### Looking through crystals of space group Imm2 that contain oxygen for a target mean nearest-neighbour distance

You wanted to know which of the 14 crystals of space group Imm2 that contain oxygen has a mean nearest-neighbour distance of 2.0756 Å, within 0.0100 Å. Since the mean nearest-neighbour distance has to be calculated for one candidate at a time, I ran them one after another with r2SCAN in VASP 6.6.1.

For every candidate the mean atomic mass was already available, as the table below shows.

| candidate | mean atomic mass (u) |
|---|---|
| Sr2CdWO6 | 56.75 |
| Zr2Pb4Sb2O13 | 69.66 |
| HfGa2Cu2SnO8 | 49.41 |
| HfTi2NbO8 | 41.26 |
| GaInCu2O4 | 46.95 |
| HfSi2SnO8 | 40.11 |
| TiNbO4 | 34.13 |
| Hf2SiSnO8 | 52.65 |
| Si3Sn2O10 | 32.11 |
| HfTi2TaO8 | 48.60 |
| Zr2SiSnO8 | 38.10 |
| Ti2SiSnO8 | 30.88 |
| HfTiTaO6 | 55.92 |
| NaLaRu2O6 | 46.00 |

Since earlier results for crystals of space group Imm2 that contain oxygen show that a higher mean atomic mass mostly comes with a larger mean nearest-neighbour distance, I let this guide the choice.

My first choice was HfSi2SnO8, and its mean nearest-neighbour distance turned out to be 1.8060 Å. Being too low, the result pointed to a crystal with a higher mean atomic mass. That was Zr2Pb4Sb2O13, at 69.66 u, with a result of 2.0764 Å. This is therefore the crystal the search was meant to find, reached after two runs.